The thickness of a film with (0001) faces giving a work function of 4.92 eV ± 0.01 eV for Cu (P6_3/mmc) is sought. Runs are made with PBEsol in VASP. No settings other than 4.1, 6.2, 10.3 and 14.5 Å can be run.

Starting at 6.2 Å, a value of 4.86 eV is found.

The value is below the target. A second run at 4.1 Å is made to find the direction and gives 4.85 eV.

Since the last step was in the wrong direction, the next run is at 10.3 Å: 4.92 eV.

This meets the target of 4.92 eV within the tolerance. No further runs were made.

The runs are summarised in the following table, in order of execution.

```
thickness (Å)  work function (eV)
6.2                          4.86
4.1                          4.85
10.3                         4.92
```